The aim is to find the biaxial strain in the (100) plane at which the band gap of SnO2 (rutile) reaches 1.227 eV, to within 0.010 eV. Calculations with PBEsol in FLEUR are used for this. All structures were relaxed with HSE06 before these calculations. Only the following settings can be calculated: -2.25, -1.5, -0.75 and 0 %.

First run: 1.039 eV at 0 %.

The search began at one end of the range, where the value came out too low. Moving to the only side left, -1.5 % gives 1.226 eV. That is close enough to 1.227 eV, and the search finishes here.